Aim: find the biaxial strain in the (100) plane at which Ba2VFeO6 (Pmm2) has a maximum atomic spin moment of 3.14 μB, within 0.02 μB. Calculations with PBE in SIESTA 5.4.2. Structures: relaxed with PBEsol before these calculations. Settings that can be run are limited to -4.5, -3, -1.5 and 0 %.

First run at 0 %: 3.31 μB. The starting setting was the end of the available range, and its value was too high. The search can move in one direction only. Next: −3 %, giving 3.14 μB. That meets the target 3.14 μB within tolerance. Search stopped after two runs.